The aim is to find which of 12 crystals of space group P-4m2 has a minimum direct gap of 1.644 eV, within 0.100 eV. The minimum direct gap is calculated for one candidate at a time with PBEsol in Quantum ESPRESSO 7.5. Each candidate's mean atomic mass is known in advance and is given in the following table.

| candidate | mean atomic mass (u) |
|---|---|
| ZrHfN2F2 | 55.95 |
| GaAl3N4 | 25.84 |
| Cd4Se3S | 89.83 |
| CsMgAgSe2 | 84.61 |
| Ga3AsP2 | 57.67 |
| Ca4Te3Se | 77.76 |
| ZnCd2HgS4 | 77.38 |
| KLiH2S2 | 18.70 |
| Cs2Pb2Br3Cl3 | 102.63 |
| AlGa3As2P2 | 55.99 |
| Cd4Te3Se | 113.93 |
| GeSnO4 | 42.56 |

The next candidate was chosen using a trend from earlier results for crystals of space group P-4m2: a higher mean atomic mass mostly goes with a smaller minimum direct gap. For the first candidate, ZrHfN2F2, the result is 3.655 eV. This is too high, so a crystal with a higher mean atomic mass is next: Cs2Pb2Br3Cl3, whose mean atomic mass is 102.63 u. It gives 1.625 eV. This is within the tolerance, and the search ended after two runs with this crystal.